The question addressed is which of 14 crystals with the rock-salt structure that contain selenium has a formation energy of -0.540 eV/atom, within 0.090 eV/atom. The formation energy is calculated one candidate at a time with PET-MAD-S 1.6 in UPET.

Values of volume per atom from earlier calculations are given below for each candidate.

```
candidate  volume per atom (Å³)
CuSe                     16.652
PtSe                     18.317
LaSe                     28.390
ZnSe                     18.774
HgSe                     23.923
SnSe                     27.401
PbSe                     29.601
YSe                      23.899
MgSe                     20.528
InSe                     25.232
SrSe                     30.812
CdSe                     22.924
GeSe                     22.405
CaSe                     26.246
```

Earlier results for crystals with the rock-salt structure that contain selenium show that those with a larger volume per atom mostly have a lower formation energy. This trend is used to guide the choice of candidates. A first calculation was made for PbSe, giving -0.685 eV/atom. To bring the result up, a candidate with a smaller volume per atom is needed. The next calculation is for LaSe, with a volume per atom of 28.390 Å³, and gives -2.263 eV/atom. With LaSe, the result moved in the wrong direction, contrary to the rule of thumb. The volume per atom alone is evidently not decisive, and the search was carried on. Since the result was too low, MgSe was chosen next for its smaller volume per atom of 20.528 Å³. A value of -1.470 eV/atom was obtained. The value is too low. The search moves to a smaller volume per atom. For PtSe, with 18.317 Å³, the result is -0.069 eV/atom. A linear estimate from the last two results places the target near a volume per atom of 19.060 Å³. The closest remaining candidate is ZnSe, at 18.774 Å³, for which -0.546 eV/atom was obtained. With this result, the crystal sought is identified, and the search is stopped.